The task is to find the biaxial strain in the (0001) plane at which the volume per atom of ZrHfS4 (P-3m1) reaches 21.79 Å³, within 0.08 Å³. This is determined by calculations with PET-MAD-S 1.6+D3(BJ) in UPET. Calculations are available only at the following settings: -2.4, -1.2, 0, +1.2 and +2.4 %.

Run 1 at 0 % gives 22.53 Å³.
The last value is too high. Because stretching a crystal usually gives it more volume, the search moves to -1.2 %. The result there is 22.14 Å³.
A straight line through the last two runs reaches the target at about -2.3 %. The nearest available setting is -2.4 %, which gives 21.74 Å³.
The result is within the tolerance, so no further runs are needed. Total: three runs.